The task is to find, among 11 films with (100) faces, a crystal with an ionisation energy of 5.619 eV, give or take 0.080 eV. We compute the candidates one by one with PBE0@PBE in GPAW 26.7.0. The structures were relaxed beforehand with PBEsol.

Earlier calculations provide the following values of band gap for the candidates.

| candidate | crystal structure | film | band gap (eV) |
|---|---|---|---|
| K2S3(100) | Cmc2_1 | 7.1 Å | 3.5 |
| AgBiSCl2(100) | Cmcm | 6.0 Å | 3.7 |
| Ga5SbAs4(100) | Imm2 | 6.1 Å | 1.3 |
| Y3P3Se2O10(100) | – | 10 Å, Se at the surface | 3.7 |
| GeO2(100) | P4_12_12 | 10.0 Å | 5.9 |
| Ga3SbAs2(100) | Imm2 | 8.3 Å | 2.1 |
| Si3Ge2(100) | C2/m | 9.8 Å, H-capped | 2.2 |
| Ga3In2As5(100) | C2 | 18.5 Å | 2.0 |
| BaCaH2Cl2(100) | – | 9 Å, Ca at the surface | 5.9 |
| Cs2S3(100) | Cmc2_1 | 11.4 Å | 3.3 |
| Si2Ge(100) | C2/m | 11.7 Å, H-capped | 2.2 |

Earlier results for films with (100) faces show that a larger band gap mostly goes with a higher ionisation energy. This guides the choice.

We start with GeO2(100), which gives 10.080 eV.

Too high. Next is Ga5SbAs4(100), whose band gap is smaller, at 1.3 eV. The result is 5.576 eV.

That matches 5.619 eV. The search ends after two runs.